Finding the strain along [010] under uniaxial stress that gives Ga3InN4 (Pm) the wanted transverse strain

To find out which strain along [010] under uniaxial stress brought the transverse strain of Ga3InN4 (Pm) to -0.274 % (within 0.050 %), I did a series of calculations in VASP with SCAN. The calculations could only be run at -2, -1, +1 and +2 %.

My first run was at +2 %. It gave -0.553 %. With the result too low, I used the fact that a crystal that is stretched in one direction usually shrinks across it to pick the side of the next step. -1 % gave 0.292 %. Drawing a straight line through the last two results put the target at roughly +1.0 %, so I ran the closest available setting, +1 %. It gave -0.271 %. Since that was close enough to -0.274 %, no further runs were needed.